## Worked example: the share of Ni replaced by Co at which AlNi (R-3m) reaches a given lattice parameter c

For AlNi (R-3m) we seek the share of Ni replaced by Co that brings its lattice parameter c to 11.5464 Å, allowing a tolerance of 0.0030 Å. The calculations are run with CHGNet 0.3.0 in the chgnet package. Runs are available at 0, 6.25, 12.5 and 25 % only, so the answer must be sought among these settings.

The opening run is made at 12.5 %, and it returns 11.5323 Å. We are below the target, but with only one point we cannot say which way to move. A run at 0 % gives 11.5761 Å. A straight line through the last two runs reaches the target at about 8.5 %. The nearest available setting is 6.25 %, which gives 11.5483 Å. That result is close enough to the target of 11.5464 Å, and the search ends after three runs.

Collecting the runs together in the order in which they were made gives the following table.

| share replaced (%) | c (Å) |
|---|---|
| 12.5 | 11.5323 |
| 0 | 11.5761 |
| 6.25 | 11.5483 |